The task is to find, among 17 crystals that contain scandium, a crystal whose maximum zone-centre phonon frequency without LO shift is 178.85 cm⁻¹ within 30.00 cm⁻¹. We use PBEsol in the unnamed code and calculate one candidate after the other. We start from the mean nearest-neighbour distance of each candidate, which earlier calculations provide. The values are collected below.

| candidate | structure | mean nearest-neighbour distance (Å) |
|---|---|---|
| Sc2ZnGa | P4/mmm | 2.859 |
| ScCdGe | P6_3mc | 2.776 |
| Sr2ScNbO6 | C2/c | 2.113 |
| ScHfTaO6 | P4_2nm | 2.010 |
| Sc2AlInN4 | R-3m | 2.188 |
| ScHfN2 | R-3m | 2.235 |
| ScInC3N6 | R3c | 1.403 |
| Sc2TiSnO7 | Cm | 1.908 |
| YSc4InN6 | Cm | 2.238 |
| ScNbO4 | P2/c | 1.940 |
| LuScAl2O6 | P2_1/c | 1.848 |
| ScAl2InN4 | P-42m | 1.967 |
| ScBi | rock salt | 2.970 |
| YScInN3 | I4mm | 2.252 |
| ScZn2Au | Heusler | 2.735 |
| Y2ScAlN4 | R3m | 2.268 |
| LuScTa2O8 | I-4m2 | 1.894 |

We pick candidates with one trend in mind. In earlier results for crystals that contain scandium, a larger mean nearest-neighbour distance mostly came with a lower maximum zone-centre phonon frequency without LO shift.

1. Starting with Sr2ScNbO6, we get a maximum zone-centre phonon frequency without LO shift of 807.95 cm⁻¹.
2. That is too high, so the next candidate should have a larger mean nearest-neighbour distance: ScZn2Au, with 2.735 Å. It gives 249.91 cm⁻¹.
3. The last two results, joined by a straight line, point to a mean nearest-neighbour distance of about 2.814 Å. Among those left, ScCdGe is closest at 2.776 Å. It gives 228.80 cm⁻¹.
4. Too high. Next is Sc2ZnGa, whose mean nearest-neighbour distance is larger, at 2.859 Å. Its result is 281.11 cm⁻¹.
5. With Sc2ZnGa, the result moved the wrong way. The rule of thumb does not always hold, so other things besides the mean nearest-neighbour distance matter. The search continues. Since we are above the target, we move to a larger mean nearest-neighbour distance and try ScBi, with a mean nearest-neighbour distance of 2.970 Å. This gives 195.48 cm⁻¹.

The result is within the tolerance, and this crystal is the one the search was after.